## Band gap among crystals of space group R-3

For 12 crystals of space group R-3, the band gap is not yet known. The crystal that reaches 3.8 eV, within 0.2 eV, is located by calculating the candidates successively with optB88-vdW in SIESTA. For each of the candidates, the volume per atom is already known from previous calculations and is shown below.

| candidate | volume per atom (Å³) |
|---|---|
| Li2MoGeO6 | 9.871 |
| TiZnO3 | 10.566 |
| AgBiO3 | 15.211 |
| Ba2LaRuO6 | 15.963 |
| KNbO3 | 15.216 |
| Ba2TaBiO6 | 16.174 |
| NaBiO3 | 15.134 |
| La2ScAlO6 | 12.271 |
| VBr3 | 26.582 |
| CdAsSe3 | 25.915 |
| FeCl3 | 23.101 |
| CaTiO3 | 12.287 |

Within crystals of space group R-3, earlier calculations show that a smaller band gap mostly accompanies a larger volume per atom. Candidates are chosen with this in mind.

Starting with FeCl3, one obtains a band gap of 0.3 eV.

A smaller volume per atom is called for, as the last value was too low. For La2ScAlO6, with a volume per atom of 12.271 Å³, the calculation gives 4.3 eV.

A straight line through the last two results places the target at a volume per atom of about 13.625 Å³. Of the remaining candidates, CaTiO3 comes nearest (12.287 Å³), and it gives 3.7 eV.

This value agrees with the target of 3.8 eV within the tolerance, so this crystal is the one sought.